Our question is which of 10 crystals of space group P4/m has an elastic constant C11 equal to 236.18 GPa, within a tolerance of 20.00 GPa. We answer it by calculating one candidate at a time, with PET-OMAD-S in UPET 0.3.1. Earlier calculations have already given the mean nearest-neighbour distance of every candidate. These values are collected in the following table.

| candidate | mean nearest-neighbour distance (Å) |
|---|---|
| SrZrB4C4 | 1.75 |
| SrHfB4C4 | 1.74 |
| Y4GaPd4Bi | 2.81 |
| Li2TaSbO6 | 2.05 |
| Li2TaPO6 | 1.87 |
| Y4InPd4Bi | 2.84 |
| Cs2SnPbI6 | 3.26 |
| Li2TaNbO6 | 2.05 |
| Cs2GeSnI6 | 3.15 |
| SrTiB4C4 | 1.74 |

Earlier results for crystals of space group P4/m show that those with a larger mean nearest-neighbour distance mostly have a lower elastic constant C11. We use this trend to guide our choice. To begin with, we calculate SrHfB4C4 and find an elastic constant C11 of 514.81 GPa. The result exceeds the target. Following the rule of thumb, we move to a larger mean nearest-neighbour distance and calculate Y4GaPd4Bi, whose mean nearest-neighbour distance is 2.81 Å. The result is 122.17 GPa. Since the value is too low, the next candidate should have a smaller mean nearest-neighbour distance. We take Li2TaSbO6 (2.05 Å) and find 244.56 GPa. This is the crystal we were looking for, and the search ends here after three runs.